At what share of Ge replaced by C does the bulk modulus of SiGe (zinc blende) come to 214.5 GPa within 7.0 GPa? I determined this with PBE calculations in GPAW. The available runs cover 0, 25, 50, 75 and 100 % and nothing in between.

My first calculation is at 75 %. It gives 153.2 GPa. That is too low, and one run does not tell me which way to go, so I try 50 % next. It gives 113.3 GPa.

That moved away from the target. I switch to 100 %, on the other side, and get 213.5 GPa. This lies close enough to the target of 214.5 GPa, and I stopped after three runs.